# Finding the biaxial strain in the (001) plane that gives LaRuSi (P4/nmm) a chosen density

This section describes how I searched for the biaxial strain in the (001) plane at which the density of LaRuSi (P4/nmm) equals 7.47 g/cm³ within 0.02 g/cm³, with calculations at the PBEsol level in VASP. Only -4.5, -3, -1.5 and 0 % can be used as settings.

Starting at 0 %, I obtain 7.15 g/cm³. The value so far is too low. Since stretching a crystal usually lowers its density, I moved to -3 %, which gave 7.38 g/cm³. A linear estimate from the last two points gives about -4.2 %, so I chose the nearest available setting, -4.5 %. This yields 7.46 g/cm³. That is close enough to the target of 7.47 g/cm³, and no further runs were needed.